This example asks at which biaxial strain in the (110) plane the volume per atom of LaTe (rock salt) equals 33.318 Å³, to within 0.050 Å³. We answer it by calculations in SIESTA 5.4.2 with WC. Calculations are available only at the following settings: -1.5, -0.75, 0, +0.75 and +1.5 %.

At 0 %, the first calculation gives 33.068 Å³. The value so far is too low. Since stretching a crystal usually gives it more volume, the next setting should lie on the side this indicates, so we try +0.75 %. It gives 33.325 Å³. The result lies within the tolerance, so no further runs are needed.